To find the biaxial strain in the (001) plane for which the volume per atom of Ag3Au3Sn2 (Amm2) equals 19.411 Å³ within 0.010 Å³, we run a series of PBE calculations in the unnamed code. We can run calculations at -3.6, -2.4, -1.2 and 0 %, and at no other settings.

The search begins at 0 %, with a result of 19.576 Å³. It is well established that stretching a crystal usually gives it more volume. With the current value too high, the sensible next choice is -2.4 %, and it yields 19.327 Å³. A straight line through the last two runs reaches the target at about -1.6 %. The nearest available setting is -1.2 %, which gives 19.405 Å³. This is close enough to the target of 19.411 Å³, within the tolerance, and the search ends after three runs.